I have 10 crystals of space group P3m1 to choose from, and I want one with an estimated Vickers hardness of 29 GPa within 1 GPa. I compute the estimated Vickers hardness for one candidate at a time, with PBE in GPAW 26.7.0. Before choosing, I collected the volume per atom of each candidate from earlier calculations, as shown in the following table.

\begin{tabular}{lr}
\hline
candidate & volume per atom (Å³) \\
\hline
AlGaInAs3 & 25.6 \\
AlGa2Sb3 & 30.0 \\
Al2BSb2As & 24.0 \\
SiC2 & 9.1 \\
Al2InP3 & 22.6 \\
In3AsP2 & 27.3 \\
Si7Ge5 & 21.8 \\
Al2InSb3 & 31.9 \\
SiGe & 22.1 \\
Ga2BP3 & 18.1 \\
\hline
\end{tabular}

I used a trend from earlier results for crystals of space group P3m1. Those with a larger volume per atom mostly have a lower estimated Vickers hardness. The first calculation, for SiGe, gives 8 GPa. The value is below the target. I therefore chose SiC2, with its smaller volume per atom of 9.1 Å³, and got 30 GPa. I therefore ended the search here, since this is the crystal I set out to find.